### The pressure at which H2C5S2BrN2 (P2_1/c) reaches the wanted minimum optical phonon frequency

The question was which pressure brings the minimum optical phonon frequency of H2C5S2BrN2 (P2_1/c) to 34.9 cm⁻¹, give or take 0.4 cm⁻¹. I answered it with rVV10 runs in the unnamed code. Keep in mind that the settings are limited to 0, 1, 2, 3 and 4 GPa.

First I tried 0 GPa. The result was 29.6 cm⁻¹. The first run used a setting at one end of the range, and its value was too low. So only settings on one side are left. Next I tried 2 GPa. It gives 37.2 cm⁻¹.

A straight line through the last two runs reaches the target at about 1.4 GPa. The nearest available setting is 1 GPa. It gave 34.6 cm⁻¹. This lies within the tolerance of the target. The search took three runs.